For ZnHgSe2 (P3m1), which biaxial strain in the (0001) plane brings the mean nearest-neighbour distance to 2.5654 Å, give or take 0.0007 Å? We find out by running PBE in Quantum ESPRESSO. In this set of calculations, runs are possible at -0.8, 0, +0.8 and +1.6 % and nowhere in between.

The first run, at 0 %, gives 2.5612 Å. We are too low at the moment. Recall that stretching a crystal usually moves its atoms apart. Following that, we try +0.8 % next, which gives 2.5656 Å. That meets the target, so we stop after two runs. Interpolated between the runs, the setting for exactly 2.5654 Å comes out near +0.764 %.